### Search over pressure for a target mean nearest-neighbour distance in TiTaVGe3 (Imm2)

The aim here is to find the pressure at which TiTaVGe3 (Imm2) has a mean nearest-neighbour distance of 2.474 Å, within 0.004 Å. The mean nearest-neighbour distance was calculated with optB88-vdW in CP2K. The setting can take only the values 0, 5, 10 and 15 GPa, and no other values were available for the calculations.

The search begins at 0 GPa, with a result of 2.562 Å. At this point the value is too high. It is known that pressure usually brings the atoms closer together. Following this, we chose 5 GPa, which gives 2.529 Å. A straight line through the last two runs reaches the target at about 13.3 GPa. The nearest available setting is 15 GPa, which gives 2.476 Å. This is within the tolerance of the target, and the search ends here.